Finding the biaxial strain in the (10-10) plane at which La (hcp) reaches a chosen density of states near the Fermi level

For La (hcp), the question is what biaxial strain in the (10-10) plane gives a density of states near the Fermi level of 1.859 states/eV per atom, within 0.004 states/eV per atom. Runs at different settings were calculated in FLEUR with PBE. For the relaxation of the crystal structures, r2SCAN was used, a different method from the one behind these values. No settings other than -2.25, -1.5, -0.75 and 0 % can be used in the calculations.

The value at 0 %, the first setting tried, is 1.943 states/eV per atom. Since the first result was too high and it came from the setting at the very end of the range, the search had to move in the only direction left. This led to -0.75 %, which gave 1.912 states/eV per atom. A straight line through the last two runs reaches the target at about -2.03 %. The nearest setting available is -2.25 %, which gives 1.857 states/eV per atom. This is within the tolerance of the target, so the search ends here.